The aim is to find the share of In replaced by Ga that brings the band gap of InP (zinc blende) to 1.2 eV within 0.1 eV, using PBEsol calculations performed in VASP. The available runs are restricted to the settings 0, 25, 50, 75 and 100 %.

At 0 %, the first run yields 0.6 eV.

Because the initial run was made at the extreme setting and its value was too low, the search could continue in one direction only. At 50 % the value is 0.9 eV.

Drawing a straight line through the two most recent results gives about 100 % for the target. The run at 100 %, the nearest available setting, gives 1.5 eV.

The last two results, joined by a straight line, reach the target at roughly 75 %. At 75 %, the nearest available setting, the result is 1.2 eV.

The result agrees with the target of 1.2 eV within the tolerance, so no further run is needed.